### Matching a desired band gap within a set of crystals of space group Pmn2_1 that contain sulfur

The question here is which of 14 crystals of space group Pmn2_1 that contain sulfur has a band gap of 0.812 eV, to within 0.040 eV. I calculated the band gap of the candidates one after another with PBE+D3(BJ), using VASP 6.6.1.

Table 1 lists the mean nearest-neighbour distance of each candidate, taken from earlier calculations.

```
candidate  mean nearest-neighbour distance (Å)
In4Se3S                                 2.6146
TaIrS4                                  2.3905
Sb2S2IBr                                2.6824
VWTeS3                                  2.4189
WMoS4                                   2.4087
Sn2SeS3                                 2.6065
CuSbS2                                  2.4044
Sb4Se5S                                 2.6564
W2TeS3                                  2.4580
Sb2TeSI2                                2.8189
WS2                                     2.4132
ReMoSeS3                                2.4068
WMoTe2SeS                               2.5482
SbAsS3                                  2.4114
```

Earlier results for crystals of space group Pmn2_1 that contain sulfur show that those with a larger mean nearest-neighbour distance mostly have a larger band gap. I used this trend to guide the choice of candidates. The first candidate was WS2, for which I obtained a band gap of 0.000 eV. The value falls short of the target. I therefore chose a candidate with a larger mean nearest-neighbour distance, namely In4Se3S (2.6146 Å), and obtained 0.473 eV. The result lies below the target, which calls for a larger mean nearest-neighbour distance. I took Sb2S2IBr, at 2.6824 Å, and its calculation gave 1.704 eV. A linear estimate from the last two results places the target near a mean nearest-neighbour distance of 2.6333 Å. The nearest remaining candidate is Sb4Se5S, with 2.6564 Å, which gave 0.815 eV. This agrees with 0.812 eV within the tolerance, so no further candidates needed to be examined.